Search for the share of O replaced by Se that gives CaO (rock salt) a target bulk modulus

The search concerns CaO (rock salt): which share of O replaced by Se gives a bulk modulus of 109.72 GPa, within 3.00 GPa? It is carried out with PET-OMAD-S in UPET 0.3.1. Runs are restricted to the settings 0, 25, 75 and 100 %.

First, 25 % is tried, giving 80.81 GPa. The result falls short of the target. To learn the direction, a second run is made at 75 %. It gives 55.75 GPa. The last step went the wrong way. On the other side, 0 % gives 109.86 GPa. The target of 109.72 GPa is met within the tolerance. The search is complete after three runs.